Among 12 crystals of space group I4/mmm that contain carbon, one is sought whose Debye temperature equals 525.11 K to within 10.00 K. Candidates are calculated one by one with PET-OMAD-S in UPET. The mean atomic mass of each candidate is already known and is listed below.

| candidate | mean atomic mass (u) |
|---|---|
| Ta2NbC3 | 82 |
| TaNb3C2N2 | 64 |
| Zr2HfCN2 | 67 |
| Zr2HfC3 | 66 |
| HfTi2CN2 | 52 |
| HfTa2C3 | 96 |
| Zr2TaC3 | 67 |
| Ti2VC3 | 30 |
| Sc2AlC2 | 28 |
| HfTa3C4 | 96 |
| Pb4CCl4 | 109 |
| LaNi2B2C | 48 |

For crystals of space group I4/mmm that contain carbon, earlier results indicate that the Debye temperature is mostly lower where the mean atomic mass is higher. This serves as a guide.

Zr2HfC3 is calculated first and gives a Debye temperature of 579.67 K. To bring the value down, a candidate with a higher mean atomic mass is taken: Zr2HfCN2, at 67 u. The result is 575.47 K. Since the value is too high, the search moves to a higher mean atomic mass. Ta2NbC3, with 82 u, gives 523.62 K. The search is complete. This crystal is the one that was looked for.